Calculations with r2SCAN in VASP are run on one candidate at a time to find which of 9 films with (11-20) faces has an ionisation energy of 5.62 eV, within 0.04 eV.

The band gap of each candidate, from earlier calculations, is listed below.

```
candidate,crystal structure,film,band gap (eV)
NaYbS2(11-20),R-3m,7.7 Å,3.011
Al2GaAs2P(11-20),P3m1,7.9 Å,1.501
MgZnSe2(11-20),P3m1,10.4 Å,2.857
AlGa4As5(11-20),R3m,8.1 Å,1.329
KCrS2(11-20),R-3m,5.4 Å,0.340
Ga3In2SbAs4(11-20),R3m,6.3 Å,0.591
KClO3(11-20),R3m,17.1 Å,5.728
Ga2In3As3P2(11-20),R3m,6.2 Å,0.745
B2PN(11-20),R3m,5.8 Å,1.469
```

In films with (11-20) faces, as earlier results show, a higher ionisation energy mostly accompanies a larger band gap. The search uses this as a guide. The first candidate is Ga2In3As3P2(11-20), with an ionisation energy of 5.31 eV. The result falls short, so a larger band gap is tried: AlGa4As5(11-20), at 1.329 eV, gives 5.30 eV. The result for AlGa4As5(11-20) moved away from the target, against the rule of thumb, so the band gap is not all that counts. The search continues. As the value is below the target, Al2GaAs2P(11-20) is chosen next for its larger band gap of 1.501 eV. It yields 5.61 eV. Close enough to 5.62 eV, so this crystal is the one looked for.